The objective is to find, among 12 crystals of three elements, a crystal whose formation energy is -1.90 eV/atom within 0.07 eV/atom. Each candidate is calculated separately with r2SCAN in VASP. For each candidate, the mean nearest-neighbour distance is already known from previous calculations and is listed below.

| candidate | structure | mean nearest-neighbour distance (Å) |
|---|---|---|
| CaInGe | P-62m | 2.915 |
| Nb6PbS16 | Amm2 | 2.377 |
| CdPbTe2 | I4/mcm | 3.030 |
| MgZn4O5 | P3m1 | 1.973 |
| TiAlCu2 | P4/mmm | 2.574 |
| TaVN2 | P-6 | 2.038 |
| InCuSn | I4mm | 2.837 |
| IrRu3O8 | C2/m | 1.944 |
| MoSiGe | P3_212 | 2.601 |
| TiWO4 | Pmmm | 1.967 |
| MoSnSe4 | Imma | 2.572 |
| TaW3Si8 | Immm | 2.621 |

Among crystals of three elements, a larger mean nearest-neighbour distance has in earlier results mostly gone with a higher formation energy. The choice of candidates is guided accordingly.

The initial candidate is TiWO4, which gives -2.62 eV/atom. Since the result falls short of the target, the next candidate should have a larger mean nearest-neighbour distance. This is Nb6PbS16 (2.377 Å), which gives -0.79 eV/atom. From a straight line through the previous two results, the target should lie at a mean nearest-neighbour distance of about 2.128 Å. The nearest remaining crystal, TaVN2 at 2.038 Å, gives -1.23 eV/atom. With the result too high, a candidate with a smaller mean nearest-neighbour distance is selected, namely MgZn4O5 at 1.973 Å. It yields -1.92 eV/atom. The search is therefore complete, with this crystal as the result after four runs.